Biaxial strain in the (010) plane needed for the target volume per atom of TaNbP2 (C2)

The task is to find the biaxial strain in the (010) plane giving TaNbP2 (C2) a volume per atom of 15.74 Å³, to within 0.02 Å³. Runs are done with PBE in VASP. At present, runs can be done only at -1, -0.5, 0, +0.5 and +1 %.

Run 1 at 0 % gives 15.92 Å³. So far the result is too high, and stretching a crystal usually gives it more volume. The search therefore moves to -0.5 %, giving 15.83 Å³.

A straight line through the last two runs reaches the target at about -1.00 %. The nearest available setting, -1 %, gives 15.75 Å³. The result meets the target of 15.74 Å³ within tolerance, and the search is complete.